The question addressed here is at which share of In replaced by Al the formation energy of In6AsP5 (R3) reaches -0.4053 eV/atom, within 0.0200 eV/atom. It is answered by PBE calculations in GPAW. Runs can be performed at 0, 16.7, 50, 83.3 and 100 % and at no other settings.

Starting at 16.7 %, the calculation returns -0.3034 eV/atom. This is too high, and a single run does not show in which direction to move. A second run is therefore made at 0 %, giving -0.2495 eV/atom. A linear estimate from the last two runs gives about 48 %. Since 50 % is the nearest available setting, it is used next, yielding -0.4149 eV/atom. Since this is within the tolerance, the search terminates here, having required three runs.